Target: an effective hole mass of 3.48 mₑ, within 0.10 mₑ, among 13 crystals that contain aluminium. Each candidate is calculated with PBE in VASP, one after the other. Earlier calculations give the band gap of each candidate, listed below.

| candidate | structure | band gap (eV) |
|---|---|---|
| Al4SiO8 | C2/m | 4.5 |
| Al4P3N | R3m | 0.4 |
| Lu2YAl3O9 | Cmmm | 3.0 |
| GaAlSb2 | Pmn2_1 | 0.4 |
| Sc6AlIn3N10 | Amm2 | 0.5 |
| Al2InSb2As | Cm | 0.4 |
| Al4InSb5 | R3m | 0.6 |
| ScAlInBiO6 | R3 | 3.1 |
| AlBiO3 | P6_3/mmc | 1.4 |
| Al3B3PN5 | P3m1 | 0.4 |
| Y2ScAlN4 | Pmm2 | 0.8 |
| Al6GaAs6N | Imm2 | 1.0 |
| LiAlC | P6_3/mmc | 1.8 |

The choice of candidate follows a trend from earlier results for crystals that contain aluminium: where the band gap is larger, the effective hole mass is mostly larger as well. The search starts with Y2ScAlN4, which gives 0.36 mₑ. With the value too low, ScAlInBiO6 follows, with a larger band gap of 3.1 eV. It yields 2.54 mₑ. From the last two results, a linear estimate puts the target at about 4.1 eV in band gap. Among those left, Al4SiO8 is nearest at 4.5 eV, and its result is 4.45 mₑ. Result of the search: no match. Over three runs, the computed values together with the search rule have placed the expected band gap between 3.1 eV and 4.5 eV, and no untried candidate is in that range. The closest value obtained is 2.54 mₑ for ScAlInBiO6.